The density of MgZnO2 (P3m1) should reach 4.219 g/cm³ within 0.006 g/cm³. The biaxial strain in the (0001) plane is varied to find the point. Method: PBEsol, program: VASP 6.6.1. The available settings are -1.5, 0, +1.5 and +3 %. No others can be run.

At 0 %, the first calculation gives 4.261 g/cm³.

Current value: too high. Since stretching a crystal usually lowers its density, the search moves toward +1.5 %. The run at +1.5 % gives 4.216 g/cm³.

This is within the tolerance. The search ends here.

Between the runs, interpolation gives about +1.40 % for exactly 4.219 g/cm³.